This page records a search among 12 crystals of space group R3m for a minimum optical phonon frequency of 63 cm⁻¹, within 3 cm⁻¹. Each candidate is calculated in turn with PET-OMat-S in UPET.

For reference, bulk modulus is listed below for all candidates, taken from calculations made earlier.

| candidate | bulk modulus (GPa) |
|---|---|
| Mg2AsBr | 21.3 |
| LiInS2 | 32.1 |
| In7As3P4 | 53.0 |
| TiTa2Nb2N5 | 274.8 |
| Y5Ga2N7 | 112.4 |
| Pb7Se3S4 | 47.8 |
| TaVMoC2 | 255.8 |
| Co2NiPtSi8 | 145.5 |
| Al2TeC | 58.8 |
| ZnCd3Te3Se | 38.2 |
| Zn2NiAuGe2 | 91.7 |
| AlInCdO4 | 145.1 |

Earlier results for crystals of space group R3m show that those with a higher bulk modulus mostly have a higher minimum optical phonon frequency. This was used to guide the choice of candidates.

A first calculation for Al2TeC yields 106 cm⁻¹.

Too high a value is found, so the search moves to a lower bulk modulus. For Mg2AsBr, with 21.3 GPa, 42 cm⁻¹ is obtained.

Fitting a straight line to the last two results gives a bulk modulus of about 33.6 GPa. So LiInS2 is next, at 32.1 GPa. Its result is 61 cm⁻¹.

The search is complete at this point. The crystal sought is this one, found after three runs.